# Finding the biaxial strain in the (0001) plane that gives K3Cu3As2 (R-3m) the wanted volume per atom

This entry tracks the search for the biaxial strain in the (0001) plane that brings the volume per atom of K3Cu3As2 (R-3m) to 25.92 Å³, within 0.10 Å³, using PBE calculations in VASP 6.6.1. We only have calculations at -3, -1.5, 0, +1.5 and +3 %, so those are the settings to choose from.

Starting at 0 %, we get 25.44 Å³. So far the result is too low. We know that stretching a crystal usually gives it more volume, so the search moves to +3 %. That run gives 26.42 Å³. Drawing a straight line through the last two results puts the target near +1.5 %. The nearest setting we can use is +1.5 %, with a result of 25.93 Å³. This lands within the tolerance around the target of 25.92 Å³, so no further runs are needed.

Below is every run from this entry, sorted by when it was made.

```
strain (%)  volume per atom (Å³)
0                          25.44
3                          26.42
1.5                        25.93
```